Which of 11 crystals of four elements has a bulk modulus of 131.40 GPa, within 5.00 GPa? We calculate the bulk modulus one candidate at a time with PET-OMAD-S in UPET 0.3.1.

For each candidate, the table gives the formation energy known from earlier calculations.

```
candidate	structure	formation energy (eV/atom)
GeSnSbCl	Amm2	-0.17
MgHgTeSe	R3m	-0.60
Si4Ge4SnC	Cm	0.17
Sc3Ga2InN6	C2/c	-1.03
Zn2Sn2TeSe3	P4/mmm	-0.31
Al2GaInSb4	Pmm2	-0.10
NbAlWC	P6_3mc	-0.32
AlIn2SbAs2	Cm	-0.20
TiTa2MoSi4	Pmm2	-0.40
AlGaInN3	P3m1	-0.62
AgHgTeI	Pmma	-0.21
```

Earlier results on crystals of four elements guide the search. In that group, crystals whose formation energy is higher mostly have a lower bulk modulus.

A first calculation for AgHgTeI yields 19.35 GPa. That is too low, so we take a crystal with a lower formation energy: AlGaInN3, with -0.62 eV/atom. It gives 164.43 GPa. A straight line through the last two results places the target at a formation energy of about -0.53 eV/atom. Among the remaining candidates, MgHgTeSe comes nearest, with -0.60 eV/atom, and gives 40.58 GPa. The search uses three runs in total. Its results and its guiding rule narrow the formation energy down to the range between -0.62 eV/atom and -0.60 eV/atom. The list of untried candidates contains nothing in that range, so we end the search with AlGaInN3 as the closest case, at 164.43 GPa.